We look for the thickness of a film with (100) faces at which LaMnAs (P4/nmm) has a net spin moment per atom of 0.346 μB, within 0.020 μB, and run r2SCAN+rVV10 calculations in the unnamed plane-wave code to find it. We take the crystal structures from relaxations carried out with PBEsol. A run is possible at 4, 6, 8 and 10 Å, and at no setting in between or beyond.

At 6 Å, the first calculation yields 0.651 μB. Since the value is too high and one run gives no direction, the next run goes to 8 Å. It returns 0.768 μB. We reverse the direction and run at 4 Å, which returns 0.333 μB. This lies within the tolerance, so the search stops.

All runs mentioned above appear in the table below, from first to last.

```
thickness (Å)  net moment per atom (μB)
6                                 0.651
8                                 0.768
4                                 0.333
```